This section locates the biaxial strain in the (001) plane at which the calculated mean nearest-neighbour distance of ZrTi2FeNi2 (P2_1/m) equals 2.489 Å, within 0.001 Å. All runs use PET-OMAD-S in UPET 0.3.1. Calculations are available only at -1, 0, +1 and +2 %.

At 0 %, the initial calculation yields 2.493 Å. With the result above the target and only one point available, a run at −1 % tests the direction. It returns 2.496 Å. Linear estimation from the two latest runs gives about +1.3 %. The nearest available setting is +1 %, which returns 2.489 Å. No further adjustment is required, as this result meets the tolerance.